# Search over share of S replaced by Se for a target lattice parameter a in ZrHf2TeS5 (single layer)

This search fixes the share of S replaced by Se for which ZrHf2TeS5 (single layer) reaches a lattice parameter a of 3.7794 Å, give or take 0.0050 Å. Calculations: PBE, VASP. The setup allows runs at 0, 40, 60, 80 and 100 % and at no other settings.

First run at 100 %: 3.8157 Å. The value from the first run, at an end of the range, is too high. The search therefore continues on the remaining side with 60 %, and the result is 3.7771 Å. That is within the tolerance. The search takes two runs in total. Between the runs, interpolation places exactly 3.7794 Å at roughly 62.4 %.